We search 9 films with (101) faces that contain oxygen for a band gap of 1.0 eV, within 0.1 eV. Each candidate is calculated in turn with PBEsol in the unnamed code. The table below lists the mean nearest-neighbour distance of each candidate from earlier calculations.

| candidate | crystal structure | film | mean nearest-neighbour distance (Å) |
|---|---|---|---|
| Zr5Se2O8(101) | – | 15 Å, Se at the surface | 2.18 |
| GeO2(101) | rutile | 12.1 Å | 1.83 |
| GdNbO4(101) | I4_1/a | 9.4 Å | 1.94 |
| LaZnPO(101) | P4/nmm | 10.9 Å | 2.34 |
| HfGeO4(101) | I4_1/a | 13.2 Å | 1.83 |
| Ba3Sc2O6(101) | I4/mmm | 4.0 Å | 2.15 |
| SiO2(101) | P4_12_12 | 4.1 Å | 1.63 |
| MgTaNbO6(101) | P-42_1m | 8.4 Å | 1.90 |
| Y2BiO2(101) | I4/mmm | 7.4 Å | 2.37 |

Earlier results for films with (101) faces that contain oxygen show that those with a larger mean nearest-neighbour distance mostly have a smaller band gap. This guides the choice. We start with SiO2(101), which gives 5.5 eV. Too high. Next is LaZnPO(101), whose mean nearest-neighbour distance is larger at 2.34 Å. The result is 1.0 eV. That is within the tolerance, so this crystal is the one sought. The search took two runs.